## Searching crystals that contain niobium for a wanted mean nearest-neighbour distance

To find which of 16 crystals that contain niobium has a mean nearest-neighbour distance of 2.64 Å, within 0.01 Å, we run PBE+D3(BJ) calculations in VASP on one candidate at a time. We already have the mean atomic mass for all of them, as listed below.

| candidate | mean atomic mass (u) |
|---|---|
| NbReMo2S8 (Pm) | 61 |
| TaNbPdS6 (Cm) | 64 |
| NbWTe2S2 (P-6m2) | 99 |
| TaNbMo2S8 (P-6m2) | 60 |
| Nb2TeSe2S (P3m1) | 84 |
| NbReMo2S8 (P3m1) | 61 |
| NbSnSe3S (Pm) | 80 |
| TaNbSeS3 (P3m1) | 75 |
| NbAlAs2Cl2 (P2/m) | 57 |
| NbW3Te5Se3 (Pm) | 127 |
| ScNbSe4 (P-6m2) | 76 |
| ScNbPS2 (R3m) | 47 |
| NbBi2SbF2 (P-6m2) | 112 |
| Nb4Se7S (P3m1) | 80 |
| TaNbW2TeSe7 (Cm) | 110 |
| NbFeSe4 (Cm) | 77 |

We can use a trend from earlier results: in crystals that contain niobium, a higher mean atomic mass usually comes with a larger mean nearest-neighbour distance. We start with TaNbSeS3. Its mean nearest-neighbour distance comes out as 2.49 Å. The result is below the target, so we move to a higher mean atomic mass. The crystal TaNbW2TeSe7, at 110 u, gives 2.57 Å. Since the value is too low, the next candidate has a higher mean atomic mass: NbW3Te5Se3 with 127 u, giving 2.64 Å. This crystal meets the target within the tolerance, and the search ends after three runs.